Sequential PBE+D3(BJ) calculations in VASP are used to identify, among 9 crystals of space group P2, a crystal with a formation energy of −1.492 eV/atom within 0.020 eV/atom. From earlier calculations, the candidates have the following mean nearest-neighbour distances:

| candidate | mean nearest-neighbour distance (Å) |
|---|---|
| HfTiI8 | 2.7076 |
| ZrHfBr8 | 2.5438 |
| ZrHfI8 | 2.7702 |
| YTaBr8 | 2.5522 |
| HfTiF8 | 1.8801 |
| HfTiCl8 | 2.3171 |
| TiBr3Cl | 2.3867 |
| HfTiBr8 | 2.4780 |
| TaSbCl8 | 2.3681 |

Among crystals of space group P2, previous calculations indicate that those with a larger mean nearest-neighbour distance mostly have a higher formation energy, which is used to select the next candidate.

For HfTiI8, the first candidate, the calculated formation energy is −1.144 eV/atom.

The next candidate, ZrHfBr8, has a smaller mean nearest-neighbour distance of 2.5438 Å, chosen because the last result was too high. Its result is −1.640 eV/atom.

Assuming a straight line through the last two results, the target lies at a mean nearest-neighbour distance of about 2.5927 Å. YTaBr8 (2.5522 Å) is closest and yields −1.489 eV/atom.

The crystal therefore matches the target of −1.492 eV/atom within tolerance, after three runs.